## Finding the right pressure for the lattice parameter c of V2Sb2P3Cl3 (Pmm2)

Our aim was to tune the pressure until the lattice parameter c of V2Sb2P3Cl3 (Pmm2) came within 0.006 Å of 6.979 Å. All runs were done in VASP with PBEsol. Our choice was restricted to the settings we could actually run, which were 0, 0.5, 1, 1.5 and 2 GPa.

We started at 0.5 GPa and got 6.996 Å. Our current value is too high. From physics we expect that pressure usually shortens the lattice parameters. Following that, we chose 1.5 GPa, and it gave 6.938 Å. Following a straight line through the two latest points, the target should be at roughly 0.79 GPa. At 1 GPa, the closest setting available, we get 6.966 Å. Neither 0.5 GPa nor 1 GPa gets within the tolerance of the target, even though 6.979 Å lies between their results and no setting lies between them. The best we have is 1 GPa at 6.966 Å. Interpolating linearly gives an estimate of about 0.78 GPa.